## A search over biaxial strain in the (001) plane for the wanted volume per atom of GeS2 (Ibam)

The goal is a volume per atom of 25.491 Å³ for GeS2 (Ibam), within 0.100 Å³. We look for the biaxial strain in the (001) plane that gives it. The runs use r2SCAN+D3(BJ) in the unnamed code. The catch is that runs exist for -2.4, -1.2, 0, +1.2 and +2.4 % and for nothing in between.

First try: 0 %. That gives 25.834 Å³. Right now we are too high. From physics, stretching a crystal usually gives it more volume. So the next run should use -2.4 %. That run gives 24.631 Å³. A linear estimate from the last two points puts the target near -0.7 %. We run at -1.2 %, the closest available setting. That gives 25.230 Å³. The target 25.491 Å³ lies between the results for -1.2 % and 0 %. These two are neighbours among the settings. Neither result is within the tolerance. The closest is -1.2 %, with 25.230 Å³. A straight line between the two results reaches the target at about -0.7 %.